Our question is simple to state: what pressure brings the lattice parameter c of Hf2SN2 (P-3m1) to 6.22 Å, to within 0.01 Å? Calculations with PBEsol in VASP will tell us. Runs are available at 0, 3, 6, 9 and 12 GPa and at no other settings.

We start at 0 GPa and get 6.34 Å. The value so far is too high. We know that pressure usually shortens the lattice parameters, so the next setting to try is 6 GPa. It gives 6.26 Å. A linear estimate from the last two runs points to about 9.0 GPa. The nearest setting available is 9 GPa, and there the result is 6.22 Å. That is within the tolerance, and no further runs are needed.